## Which of the crystals of space group I-4 has the wanted longitudinal speed of sound

Goal: among 11 crystals of space group I-4, find one whose longitudinal speed of sound is 3.187 km/s within 0.100 km/s. Calculations use MACE-MPA-0 in MACE, one crystal at a time. For all candidates, the mean atomic mass is known in advance:

| candidate | mean atomic mass (u) |
|---|---|
| HfWS4 | 82 |
| AgPbBO4 | 56 |
| HfSi4C5 | 35 |
| ZnCdSn2As4 | 89 |
| LiCdAgSiS4 | 48 |
| AgSnBO4 | 43 |
| MgCdSi2P4 | 40 |
| AgGeBO4 | 36 |
| BAsO4 | 25 |
| NaCdAgSiS4 | 50 |
| MgCdGe2As4 | 73 |

Among crystals of space group I-4, mean atomic mass and longitudinal speed of sound mostly move in opposite directions: a higher mean atomic mass tends to mean a lower longitudinal speed of sound. This guides our choice. First candidate: MgCdSi2P4, with 6.322 km/s. The value is above the target. We move to a higher mean atomic mass and try HfWS4 (82 u), which gives 2.403 km/s. Fitting a straight line to the last two results points to about 74 u in mean atomic mass. Among those left, MgCdGe2As4 is nearest with 73 u. Its result is 4.175 km/s. No crystal was found. The wanted mean atomic mass should fall between 73 u and 82 u, going by the results and the rule behind the search. None of the remaining candidates falls there. HfWS4 came closest, with 2.403 km/s. The target was 3.187 km/s.